The question was at which share of Si replaced by Sn the lattice parameter c of SiO2 (P6_322) reached 8.959 Å, within 0.080 Å. It was answered with HSE06 calculations in VASP. Runs were available for 0, 25, 50, 75 and 100 %, and only for these.

At 75 %, the starting point, the result was 9.854 Å. The first value exceeded the target, and a second run at 25 % was needed to find the direction. It gave 8.981 Å. This was within the tolerance, and the search ended after two runs.